# Searching crystals that contain magnesium for a target elastic constant C11

Among 11 crystals that contain magnesium, we want the one whose elastic constant C11 lies within 2.00 GPa of 66.58 GPa. We calculate the elastic constant C11 for one candidate at a time with r2SCAN, using VASP. From earlier calculations, the volume per atom of each candidate is already known:

| candidate | volume per atom (Å³) |
|---|---|
| Mg2Cu (antifluorite) | 20.150 |
| MgCd2Te2Se (P3m1) | 32.405 |
| MgSnPbTe3 (P3m1) | 31.279 |
| Ca3MgC4N8 (R-3m) | 13.532 |
| BaMg2Bi2 (P-3m1) | 34.171 |
| MgHgPb2As4 (I-4) | 29.661 |
| MgSnPbS3 (P3m1) | 22.977 |
| CaMg2N2 (P-3m1) | 13.075 |
| SrMgSi (P4/nmm) | 25.802 |
| MgSnPbSe3 (P3m1) | 25.841 |
| Mg3Hg2Te5 (I-4m2) | 34.450 |

Among crystals that contain magnesium, a larger volume per atom has mostly gone with a lower elastic constant C11 in earlier results, and this guides which candidate to try next.

The first candidate is MgSnPbTe3, and its elastic constant C11 comes out at 74.45 GPa. To bring the value down toward the target, we try a larger volume per atom. MgCd2Te2Se, at 32.405 Å³, gives 66.14 GPa. This is close enough to the target, and the search among the candidates ends here after two runs.